The question here: at what thickness of a film with (100) faces does the mean nearest-neighbour distance of Sr3SiO (Pnma) reach 2.6307 Å, within 0.0020 Å? We answer it with r2SCAN+rVV10 calculations in the unnamed plane-wave code. Only the settings 3.5, 7.1, 10.6 and 14.1 Å can actually be computed here.

The first run, at 7.1 Å, gives 2.5927 Å. The value is too low, and one run alone does not show the direction, so we add a run at 10.6 Å. Result: 2.6307 Å. That meets the target, so we stop after two runs.